The task is to find the biaxial strain in the (001) plane at which HfTiPb2O6 (I4/m) has a mean nearest-neighbour distance of 2.1004 Å. A deviation of 0.0010 Å is allowed. Each run is a calculation with PET-MAD-S 1.6+D3(BJ), done in UPET 0.3.1. Only the following settings can be computed: -1.6, -0.8, 0, +0.8 and +1.6 %.

At 0 %, the first calculation gives 2.1115 Å. The value so far is too high. We know that stretching a crystal usually moves its atoms apart. So the next setting is -1.6 %, on the side this points to. It gives 2.0968 Å.

The target lies between the results at -1.6 % and 0 %. So the next run is at -0.8 %, between the two. It gives 2.1039 Å. The settings -1.6 % and -0.8 % are neighbours. The target 2.1004 Å lies between their results, but neither result is within the tolerance. The closest is -0.8 %, with 2.1039 Å. A straight line between the two results reaches the target at about -1.19 %.